Screening of crystals that contain sulfur for minimum direct gap

Which of 8 crystals that contain sulfur has a minimum direct gap of 1.93 eV, within 0.08 eV? The minimum direct gap is calculated for one candidate at a time with LAK in VASP 6.6.1. Before these calculations, the structures were relaxed with r2SCAN. For each candidate the mean atomic mass is known beforehand:

| candidate | structure | mean atomic mass (u) |
|---|---|---|
| SnPb2Se2S | I4mm | 120.5 |
| Ga2Se2S | Cm | 65.9 |
| Na3AsS4 | I-42m | 34.0 |
| CaSO4 | Cmcm | 22.7 |
| CdS | P3m1 | 72.2 |
| SnSeS | Imma | 76.6 |
| AlGaAg2S4 | I-42m | 55.1 |
| PbSbS2Br | C2/m | 94.6 |

Among crystals that contain sulfur, a higher mean atomic mass has mostly gone with a smaller minimum direct gap in earlier results. The choice of candidates follows this rule. Starting with SnSeS, the result is 0.98 eV. Too low, so the search turns to a lower mean atomic mass, choosing Ga2Se2S (65.9 u), which gives 1.56 eV. A straight line through the last two results puts the target at a mean atomic mass of about 59.1 u. Of those left, AlGaAg2S4 comes nearest (55.1 u) and gives 1.95 eV. At 1.95 eV, AlGaAg2S4 meets the target of 1.93 eV in three runs.